**Screening crystals of space group Cm for a target shear modulus**

Among 10 crystals of space group Cm, one with a shear modulus of 60.4 GPa, within 2.0 GPa, was sought. Candidates were calculated one after another with MACE-MPA-0+D3(BJ), using MACE.

Values of mean nearest-neighbour distance from earlier calculations were available for all candidates and are given below.

```
candidate     mean nearest-neighbour distance (Å)
Al3InO6                                     1.862
ZrHfN2O                                     2.117
BiSb3S6                                     2.687
Al3In3Sb4As2                                2.613
Zn2Ga3InO8                                  1.972
Y2Al3GaN6                                   1.958
YAl2InO6                                    1.856
Zr3Hf3S2N6O                                 2.185
Al6Sb2As3P                                  2.439
Al5InAs5P                                   2.426
```

In earlier results for crystals of space group Cm, those with a larger mean nearest-neighbour distance tended to have a lower shear modulus. Candidates were chosen with this in mind. For the first candidate, Al3In3Sb4As2, the result was 21.4 GPa. To raise the value, Zn2Ga3InO8 was calculated next, its mean nearest-neighbour distance being 1.972 Å and thus smaller. The result was 54.8 GPa. The straight line through the last two points reached the target at a mean nearest-neighbour distance near 1.865 Å. The next candidate was therefore Al3InO6, whose mean nearest-neighbour distance is 1.862 Å. It gave 48.0 GPa. Al3InO6 went against the expected trend, moving away from the target, which showed that more than the mean nearest-neighbour distance mattered. Since the value fell short of the target, the next candidate was YAl2InO6, with a smaller mean nearest-neighbour distance of 1.856 Å. Its result was 60.3 GPa. The search ended here, since this was the crystal that had been sought.